# A crystal with a set Young's modulus, chosen from crystals that contain oxygen

The Young's modulus of 13 crystals that contain oxygen is calculated one by one with MACE-MPA-0 in MACE 0.3.16 until one comes within 7 GPa of 243 GPa.

Values of the volume per atom for all candidates come from earlier calculations and are shown here.

| candidate | volume per atom (Å³) |
|---|---|
| HfNbO4 (Cmmm) | 12.567 |
| Ca2HfRuO6 (C2/m) | 12.505 |
| La2AlGaO6 (P4/mmm) | 11.542 |
| Mg4ZnO5 (Immm) | 9.749 |
| LuMgNO (P4/mmm) | 11.829 |
| SrZr2PbO6 (Cm) | 15.127 |
| RbLi6BiO6 (R-3m) | 11.477 |
| ZrTiSiSnO8 (P-1) | 11.052 |
| LuAl6GaO12 (R3) | 9.438 |
| ScTaPb2O6 (Amm2) | 14.295 |
| Cr2FeAuO4 (C2/m) | 12.117 |
| Sc6In2O (Fm-3m) | 20.434 |
| MgZn2CuO4 (Pm) | 12.247 |

Since earlier results for crystals that contain oxygen show that those with a larger volume per atom mostly have a lower Young's modulus, the volume per atom of each candidate offered a guide to where its Young's modulus would lie.

MgZn2CuO4 is calculated first. Its Young's modulus is 89 GPa.

The result is too low. Turning to a smaller volume per atom, the next candidate is LuAl6GaO12 (9.438 Å³), which gives 284 GPa.

According to a straight line through the last two results, a volume per atom of about 10.029 Å³ should meet the target. The closest of the remaining crystals is Mg4ZnO5, with 9.749 Å³, which gives 246 GPa.

This matches the target of 243 GPa, so the search stops with this crystal.